The minimum optical phonon frequency of crystals that contain phosphorus: a search for a wanted value

Using UPET with PET-OMat-S, we calculate the minimum optical phonon frequency of 12 crystals that contain phosphorus one at a time, until one reaches 120.56 cm⁻¹ within 4.00 cm⁻¹. The table below summarizes the bulk modulus of each candidate, taken from earlier calculations.

| candidate | structure | bulk modulus (GPa) |
|---|---|---|
| Ba2Pd4Sb3P | P4mm | 49 |
| Mg3Hg3As2P | P-6 | 51 |
| Ga2TlP3 | I-4m2 | 62 |
| CdSnSbP | R3m | 37 |
| Ni2AsPS2 | P2_1 | 106 |
| In4Sb3P | P3m1 | 40 |
| CeFeIrP2 | I-4m2 | 99 |
| Al3AsP2 | I-4m2 | 77 |
| Ni2Sb2PCl | P2_1 | 80 |
| KBa2PCl2 | P-6m2 | 22 |
| Al3As2P | I-4m2 | 72 |
| Li3P | P6_3/mmc | 40 |

Among crystals that contain phosphorus, a higher bulk modulus has mostly gone together with a higher minimum optical phonon frequency in earlier results. This helps us decide which candidate to try next. We begin with CeFeIrP2, which gives 110.52 cm⁻¹. That lies below the target, so we look for a higher bulk modulus. The choice is Ni2AsPS2, whose bulk modulus is 106 GPa, and the result is 120.90 cm⁻¹. Since this falls within the tolerance, this crystal is the answer, found after two runs.